For PtIrO4 (P-3m1), where does the in-plane stress hit 4.7 GPa, to within 0.7 GPa, as we vary the biaxial strain in the (0001) plane? We find out with PBE+D3(BJ) in VASP. Now, runs can be done at -1.6, -0.8, +0.8 and +1.6 %, but not at any other setting.

We start at +0.8 %, which gives 3.4 GPa.

The value so far is too low, and since more stretching needs more tensile stress, the next setting to try is +1.6 %, which gives 6.7 GPa. So +0.8 % and +1.6 % sit next to each other in the list of settings, and the target, 4.7 GPa, falls between their results, yet neither is close enough. The best we can do is +0.8 %, which gives 3.4 GPa. Drawing a straight line between the two results, the target would be reached at about +1.12 %.